We want to know at which biaxial strain in the (0001) plane the density of ZnSiN2 (R3m) comes to 4.79 g/cm³, allowing 0.01 g/cm³ either way. PBE calculations in GPAW will tell us. The settings you can choose from are -1.6, -0.8, 0, +0.8 and +1.6 %, and nothing in between can be run.

The calculation at 0 % comes out at 4.67 g/cm³. So far the value is too low. Since stretching a crystal usually lowers its density, the next run uses −0.8 %, which gives 4.73 g/cm³. Drawing a straight line through the last two results, we expect the target at about −1.60 %. We run at the closest available setting, −1.6 %, and get 4.79 g/cm³. That is close enough to the target of 4.79 g/cm³, and we stop after three runs.